Selecting crystals of three elements by their minimum direct gap: a worked example

Goal: among 13 crystals of three elements, find one whose minimum direct gap is 4.731 eV within 0.200 eV. Method: HSE06@PBE calculations in GPAW, one candidate after another. The structures used here are not relaxed with the same method. They were relaxed earlier with LDA.

We already know the mean atomic mass of each candidate. These values are listed here.

| candidate | structure | mean atomic mass (u) |
|---|---|---|
| MgHgS2 | R3m | 72.25 |
| Al4GaAs5 | Imm2 | 55.23 |
| Si5GeC6 | P3m1 | 23.76 |
| K2PtBr6 | Fm-3m | 83.63 |
| SrCaO2 | R-3m | 39.92 |
| Zn2TeSe | P3m1 | 84.33 |
| HfWO5 | Pmn2_1 | 63.19 |
| K2PtS2 | Immm | 67.48 |
| NaAu3S2 | Fd-3m | 113.00 |
| LuAlO3 | R32 | 49.99 |
| NbBO4 | I4_1/amd | 27.95 |
| Ag3SbS3 | R3c | 77.36 |
| ZrGeO4 | Pmmn | 37.98 |

Earlier results for crystals of three elements show that those with a higher mean atomic mass mostly have a smaller minimum direct gap. This rule guides the choice of the next candidate.

1. The first candidate is Ag3SbS3. Its minimum direct gap comes out as 1.560 eV.
2. The result is below the target. The next choice is a crystal with a lower mean atomic mass: NbBO4, at 27.95 u. It gives 5.003 eV.
3. Linear estimate: a mean atomic mass of about 31.85 u. Nearest candidate left: ZrGeO4, with 37.98 u. Result: 2.812 eV.

The search ends here without a match. From the results so far and the rule that guided the search, the wanted crystal should have a mean atomic mass between 27.95 u and 37.98 u. None of the untried candidates falls in that range. The closest result was that of NbBO4, at 5.003 eV.